Which pressure brings the volume per atom of H2C4SN (P2_1/c) to 9.7 Å³, within 0.1 Å³? Calculations with r2SCAN+rVV10, done in VASP, settle this. The available settings are 0, 2, 4 and 6 GPa. No other setting can be run.

The search starts at 0 GPa. The result is 11.2 Å³.

Result so far: too high. From physics, pressure lowers the volume per atom. The search therefore continues with 2 GPa, which gives 10.2 Å³.

Not far enough yet. Going further, to 4 GPa, gives 9.7 Å³.

This is within the tolerance. The search ends.

Below is the full list of runs, in the order they were carried out.

| pressure (GPa) | volume per atom (Å³) |
|---|---|
| 0 | 11.2 |
| 2 | 10.2 |
| 4 | 9.7 |